Target: a minimum direct gap of 4.13 eV for LaScAl2O6 (Imm2), within 0.01 eV. The setting varied is biaxial strain in the (001) plane, and the minimum direct gap is calculated with r2SCAN using VASP. Runs are available only at -1.6, -0.8, 0, +0.8 and +1.6 %.

First, at 0 %: 4.16 eV. That is too high, and one run does not show which way to go. A second run at -1.6 % gives 4.09 eV. On a linear estimate the target lies at about -0.69 %. Running at the nearest available setting, -0.8 %, yields 4.13 eV. The result meets the target (4.13 eV) within tolerance. Search complete.